We want the volume per atom of Cu5Au3Sb8 (P-3m1) to come to 20.67 Å³, within 0.04 Å³, and ask which biaxial strain in the (0001) plane achieves this. The answer comes from PBEsol calculations in VASP 6.6.1. Only the settings -2, -1, 0, +1 and +2 % are open to calculation, and no values in between can be tried.

The first run, at 0 %, gives 20.43 Å³. So far the value is too low. Physics gives a clear hint here: stretching a crystal usually gives it more volume. Following that hint, we move to +2 % and obtain 20.90 Å³.

By a straight-line estimate from the two latest runs, we need about +1.0 %. The closest setting is +1 %, which gives 20.65 Å³. This result lies within the tolerance, which completes the search.